Strain normal to the plane of Sr2Ca2As2O (Cmm2) as a function of biaxial strain in the (100) plane: locating a target value

For Sr2Ca2As2O (Cmm2), the biaxial strain in the (100) plane is sought at which the strain normal to the plane equals -0.8 % within 0.1 %. The search uses PET-OMAD-S as implemented in UPET 0.3.1. The available runs are restricted to -2, -1, +1 and +2 %.

At +1 %, the starting point, the result is -0.5 %.

It is known that a crystal that is stretched in a plane usually gets thinner across it. With the present value too high, the search therefore moves to +2 %, which returns -1.0 %.

The target of -0.8 % falls between the results for +1 % and +2 %, two neighbouring settings, and outside the tolerance of both. The search therefore closes with no setting found. The nearest result is -1.0 %, from +2 %, and a straight-line estimate places the target at about +1.6 %.